GaSe (P6_3/mmc), volume per atom. Want 18.42 Å³, within 0.40 Å³. Will scan pressure. PBE+D3(BJ) calculations in the unnamed plane-wave code. We can compute at -1, 0, 0.9, 4.5, 15, 22.5 and 30 GPa and at no other settings.

At 4.5 GPa the value is 22.12 Å³. So far the value is too high. We know that pressure lowers the volume per atom. That points to 22.5 GPa, which gives 18.18 Å³. This is within the tolerance of the target. The search ends.